**Control of the lattice parameter b of ZrHfCo4Si4 (Cmmm) by pressure**

Calculations with PBE in GPAW were used to find the pressure at which ZrHfCo4Si4 (Cmmm) has a lattice parameter b of 9.659 Å, within 0.007 Å. Runs can be performed at 0, 2.5, 5 and 10 GPa, and at no other setting.

A first calculation at 10 GPa yielded 9.522 Å. So far the result is too low. It is known that pressure usually shortens the lattice parameters. The search therefore moves to 2.5 GPa. There the value is 9.625 Å. A straight line through the last two runs reaches the target at about 0.0 GPa. The nearest available setting is 0 GPa, which gave 9.663 Å. This lies within the tolerance of the target value. No further runs are needed.